The question is which biaxial strain in the (001) plane brings the volume per atom of TaGa3 (I4/mmm) to 15.21 Å³ within 0.03 Å³. It is answered by runs with LDA in VASP. Results can be obtained at -1, 0, +1 and +2 % only.

A first calculation at 0 % yields 15.00 Å³. So far the value is too low. It is known that stretching a crystal usually gives it more volume. This points to +2 % as the next setting. The result is 15.45 Å³. By a straight line through the last two results, the target lies at about +0.9 %. The nearest setting available is +1 %. There the result is 15.23 Å³. This is within the tolerance of the target. The search ends with three runs in total.